The aim is to find, among 12 films with (110) faces, one with a minimum direct gap of 0.825 eV (tolerance 0.090 eV). Each candidate is calculated in turn with LDA in CP2K.

The table lists the mean nearest-neighbour distance for each candidate, from previous calculations.

```
candidate         crystal structure                    film  mean nearest-neighbour distance (Å)
InAs(110)               zinc blende                   6.5 Å                                2.614
Cd2SeS(110)                  P4/mmm                   5.5 Å                                2.642
YPO4(110)                  I4_1/amd                  12.2 Å                                1.659
GaCuTe2(110)                      –  8 Å, Te at the surface                                2.526
BP(110)                 zinc blende                  14.4 Å                                1.922
AlN(110)                zinc blende                   9.3 Å                                1.827
GaP(110)                zinc blende                   7.8 Å                                2.316
In2SbAs(110)                  I-42d                  11.2 Å                                2.657
MgZnO2(110)                       –  8 Å, Zn at the surface                                2.096
ZnTe(110)               zinc blende                   4.3 Å                                2.539
TiO2(110)                  I4_1/amd                   6.7 Å                                1.830
Ga2Cu2Te3Se(110)                  –  8 Å, Se at the surface                                2.450
```

The choice is guided by earlier results for films with (110) faces, where a larger mean nearest-neighbour distance mostly came with a smaller minimum direct gap.

YPO4(110) first: 4.840 eV. Too high, so next a crystal with a larger mean nearest-neighbour distance: In2SbAs(110) (2.657 Å), which gives 0.602 eV. Fitting a line through the last two results gives a mean nearest-neighbour distance of roughly 2.604 Å. Of the remaining crystals, InAs(110) comes closest with 2.614 Å, and gives 0.822 eV. This crystal meets the target within the tolerance. Total: three runs.